**A screen of zinc-doped crystals that contain silicon for a given change in volume per atom**

The task is to find a crystal with a change in volume per atom of 0.994 %, within 0.090 %. There are 8 zinc-doped crystals that contain silicon to choose from. We calculate them one by one with r2SCAN in VASP.

Earlier calculations give the distance to the site's neighbours of each candidate. The table below lists them.

```
candidate	crystal structure	defect	mean distance to neighbours (Å)
CoSi2	fluorite	Zn-doped, cell of 24 atoms	2.4463
CoNiSi4	R-3m	Zn-doped, cell of 24 atoms	2.5453
NaAlSi	P4/nmm	Zn-doped, cell of 24 atoms	2.5510
Si3N4	P6_3/m	Zn-doped, cell of 28 atoms	1.9143
MgSiN2	R-3m	Zn-doped, cell of 28 atoms	2.1637
Ni4Pd3SiGe4	I4mm	Zn-doped, cell of 24 atoms	2.6270
Li2MgSi	P-43m	Zn-doped, cell of 32 atoms	2.6002
ZrSiS	P4/nmm	Zn-doped, cell of 24 atoms	2.6738
```

Earlier results for zinc-doped crystals that contain silicon show a pattern. Those with a larger distance to the site's neighbours mostly have a smaller change in volume per atom. We use this to choose the next candidate.

First we calculate Zn-doped Ni4Pd3SiGe4. Its change in volume per atom is 0.762 %. This is too low. So we pick a crystal with a smaller distance to the site's neighbours: Zn-doped NaAlSi, with 2.5510 Å. It gives 0.498 %. Against the rule of thumb, Zn-doped NaAlSi takes us away from the target. The distance to the site's neighbours is not the only factor. The search continues. To bring the value up, Zn-doped CoSi2 follows, whose distance to the site's neighbours of 2.4463 Å is smaller. Result: 2.370 %. Linear estimate puts the distance to the site's neighbours at about 2.5233 Å, so Zn-doped CoNiSi4 (2.5453 Å) is next. It gives 1.049 %. With this crystal the search is complete.